**The biaxial strain in the (0001) plane at which AlGaBAs3 (P3m1) reaches a target mean nearest-neighbour distance**

For AlGaBAs3 (P3m1), we search for the biaxial strain in the (0001) plane that gives a mean nearest-neighbour distance of 2.300 Å within 0.001 Å. The calculations use PBE in CP2K 2026.2. Only the settings -0.8, 0, +0.8 and +1.6 % are open to calculation.

We start at -0.8 % and obtain 2.284 Å. The current result is too low. It is known that stretching a crystal usually moves its atoms apart. The search accordingly steps to 0 %, where the value becomes 2.292 Å. Drawing a straight line through the last two results, we expect the target at about +0.80 %. The nearest setting, +0.8 %, yields 2.300 Å. This lies within the tolerance of the target, so the search ends.

All runs discussed above appear below, listed in the order in which they ran.

```
strain (%)  mean nearest-neighbour distance (Å)
-0.8                                      2.284
0                                         2.292
0.8                                       2.300
```